Which of these 10 crystals that contain nitrogen has a Young's modulus of 132 GPa, within 10 GPa? The Young's modulus is calculated with PET-OMat-S in UPET 0.3.1, one candidate at a time.

From earlier calculations, the candidates have the following values of formation energy.

```
candidate,structure,formation energy (eV/atom)
YSc2InN4,P1,-1.3171
TiNb2MoN4,P2/m,-0.9557
Ca2MgCdI2N2,Cmm2,-0.7162
HfNb3CN3,Amm2,-1.0906
Zr3W2N5,P-6m2,-1.0422
Si3Pb3N8,R3,0.2084
Y3Al4N7,C2/m,-1.3032
Hf3Ti2N5,Immm,-1.7848
NbCrRu4N6,P-3m1,0.2016
Cd2Co2N,Cmmm,0.3362
```

As a guide, earlier results show that crystals that contain nitrogen with a higher formation energy mostly have a lower Young's modulus.

The search starts with NbCrRu4N6, which gives 196 GPa.

Since the result is above the target, a crystal with a higher formation energy comes next. Cd2Co2N, at 0.3362 eV/atom, gives 68 GPa.

A straight line through the last two results puts the target at a formation energy of about 0.2689 eV/atom. Of the candidates left, Si3Pb3N8 comes nearest, at 0.2084 eV/atom, and gives 127 GPa.

The result falls within the tolerance, so this crystal is the answer and no more candidates need checking.